Finding the biaxial strain in the (11-20) plane that gives Ca2PI (R-3m) a chosen band gap

Runs with mBJ in VASP 6.6.1 are used to find the biaxial strain in the (11-20) plane that brings the band gap of Ca2PI (R-3m) to 2.11 eV, within 0.01 eV. Relaxation of the structures was done separately, with PBEsol. The choice is limited to -2.4, -1.6, -0.8 and 0 %, since runs are possible only there.

A first run at -2.4 % yields 2.05 eV. Too low at the end of the range: the first run leaves only one side to search. Running -1.6 % next gives 2.11 eV. That is close enough to 2.11 eV. The search needed two runs in all.